Among 14 crystals of three elements, I searched for the one whose mean nearest-neighbour distance is 2.5023 Å, with a tolerance of 0.0300 Å. I calculated the mean nearest-neighbour distance for each candidate in turn using LDA in GPAW 26.7.0. Before calculating anything, I listed the known mean atomic mass of every candidate.

```
candidate	structure	mean atomic mass (u)
YTiSn	P4/nmm	85
YAlO3	cubic perovskite	33
HfTaSi	Fmmm	129
BaCo2As2	I4/mmm	81
BaZn2As2	Pnma	84
MgCuSe2	P-6m2	61
Ga2HgS4	I-4	67
HfIrSb	half-Heusler	164
HfZnCu2	Heusler	93
GeSiC2	P-4m2	31
ZnHgS2	R3m	83
Si3SnC4	P-43m	31
MgHgSe2	P-6m2	96
GaBAs2	P-6m2	58
```

Among crystals of three elements, a higher mean atomic mass mostly goes with a larger mean nearest-neighbour distance, according to earlier results. This helped me decide which candidate to try.

My first calculation was for HfIrSb, with a result of 2.6907 Å.

This was too high, so I chose a crystal with a lower mean atomic mass next: HfTaSi, whose mean atomic mass is 129 u. It gave 2.6253 Å.

I drew a straight line through my last two results, which reaches the target at a mean atomic mass of roughly 63 u. I therefore chose MgCuSe2, whose mean atomic mass is 61 u, and got 2.4806 Å.

So this is the crystal I was searching for, and I stopped at this point.